This section looks for a surface energy of 1.1 J/m², to within 0.1 J/m², among 12 films with (11-20) faces. The surface energy of each candidate is computed separately with PET-OMAD-S in UPET. For each candidate, the mean nearest-neighbour distance from earlier calculations is given in the table.

\begin{tabular}{lrrr}
\hline
candidate & crystal structure & film & mean nearest-neighbour distance (Å) \\
\hline
NaMoO2(11-20) & R-3m & 4.2 Å & 2.1085 \\
CuRhO2(11-20) & R-3m & 9.2 Å & 1.8525 \\
Al2Ga3P5(11-20) & R3m & 7.8 Å & 2.3289 \\
SiC(11-20) & R-3m & 6.1 Å & 1.6615 \\
YScInN3(11-20) & P3m1 & 8.4 Å & 2.1823 \\
Al3BAs4(11-20) & R3m & 5.8 Å & 2.2639 \\
In2CN(11-20) & R-3m & 5.0 Å & 2.2786 \\
Pb3TeSeS(11-20) & P3m1 & 6.6 Å & 2.7824 \\
TiNb4AlC2(11-20) & P-6m2 & 7.7 Å & 2.2715 \\
In2SbN(11-20) & R3m & 3.9 Å & 2.2612 \\
GeSnTe2(11-20) & C2/m & 4.3 Å & 2.8028 \\
Al7Cu(11-20) & R-3m & 5.7 Å & 2.6566 \\
\hline
\end{tabular}

Among films with (11-20) faces, a larger mean nearest-neighbour distance has mostly gone with a lower surface energy in earlier results, and the search uses this as a guide.

The first candidate is Pb3TeSeS(11-20), with a surface energy of 0.5 J/m².

The result falls short of the target. The next candidate therefore has a smaller mean nearest-neighbour distance: Al7Cu(11-20) (2.6566 Å), which gives 1.1 J/m².

This result lies within the tolerance, so this crystal is the one looked for.